Among 10 point defects in crystals that contain oxygen, one with a change in volume per atom of 2.399 %, within 0.200 %, is to be found. Candidates are calculated one at a time with PBEsol in VASP 6.6.1. Known distance to the site's neighbours of the candidates, from previous calculations:

| candidate | crystal structure | defect | mean distance to neighbours (Å) |
|---|---|---|---|
| LiTa2AgO6 | R3 | Ti-doped, cell of 40 atoms | 1.985 |
| Na2SiO3 | Cmc2_1 | 12.5% Zn | 2.381 |
| Ba2SrSn3O9 | P4/mmm | V-doped, cell of 30 atoms | 1.951 |
| HfWO4 | P4/mmm | Y-doped, cell of 24 atoms | 2.287 |
| BaSnO3 | cubic perovskite | Sb-doped, cell of 35 atoms | 2.034 |
| CrFeO3 | R-3 | Ti-doped, cell of 40 atoms | 1.970 |
| WPbO4 | P2_13 | V-doped, cell of 24 atoms | 1.723 |
| MgSiO3 | R-3 | Li-doped, cell of 40 atoms | 2.144 |
| SnSiO4 | P2 | 4.17% Cl | 2.196 |
| BaLa2PdO5 | P4/mbm | Se-doped, cell of 36 atoms | 2.290 |

Earlier results for point defects in crystals that contain oxygen show that those with a larger distance to the site's neighbours mostly have a larger change in volume per atom. This was used to guide the choice. A first calculation, for Li-doped MgSiO3, gives -0.065 %. Too low. Next comes Se-doped BaLa2PdO5, whose distance to the site's neighbours is larger (2.290 Å). Result: 3.970 %. From a straight line through the two latest results, a distance to the site's neighbours of about 2.233 Å is expected to meet the target. SnSiO4 with 4.17% Cl, with 2.196 Å, is nearest among the remaining ones. Result: 3.963 %. The search ends without a match. From the results so far and the rule of the search, the wanted crystal should have a distance to the site's neighbours between 2.144 Å and 2.196 Å, but none of the untried candidates falls in that range. The closest result was that of SnSiO4 with 4.17% Cl, at 3.963 %.